## Search for a given formation energy among crystals of three elements

For 14 crystals of three elements, the formation energy is calculated successively with MACE-MPA-0+D3(BJ) in MACE until one is found with a value of -2.988 eV/atom, within 0.100 eV/atom. The candidates and their known values of the mean atomic mass are presented in the following table.

```
candidate	structure	mean atomic mass (u)
In5AsP4	I-4m2	77.3
Sn4Se3S5	Cm	72.7
YTaO4	P2_1/c	55.6
Hf2Se3S	Pm	104.3
LiNbO3	R3c	29.6
MgSnO3	P4mm	38.2
LaTaO4	C2/c	64.0
CdHgS2	F-43m	94.3
ZrSn4Se10	P-3m1	90.4
Sc2CdO4	spinel	38.0
TiSiO4	Cmmm	23.3
ZrSiO4	P-4m2	30.6
LiPSe2	Cm	49.0
Sn2SeS3	Cm	68.8
```

Earlier results for crystals of three elements show that those with a higher mean atomic mass mostly have a higher formation energy, and this tendency guides the choice of candidates.

For MgSnO3, the first candidate, the formation energy is found to be -1.952 eV/atom.

As the result is too high, TiSiO4 is chosen next, its mean atomic mass of 23.3 u being lower. It produces -3.026 eV/atom.

With this value the search is complete, as this crystal meets the requirement.